At which pressure would the maximum zone-centre phonon frequency without LO shift of H8C13 (P-1) come to 3208.1 cm⁻¹, within 1.0 cm⁻¹? We answered this with r2SCAN+D3(BJ) runs in the unnamed plane-wave code. Only the settings 0, 0.5, 1, 1.5 and 2 GPa were accessible to the calculations.

The search began at 0 GPa, with a result of 3188.2 cm⁻¹. Because the first run, at an extreme setting, already gave a value that was too low, the search could only move in one direction. 1 GPa came next and gave 3201.0 cm⁻¹. From a straight line through the last two points, the target lay at about 1.55 GPa. The run at 1.5 GPa, the nearest setting, gave 3208.7 cm⁻¹. This was within the tolerance, and the search ended after three runs.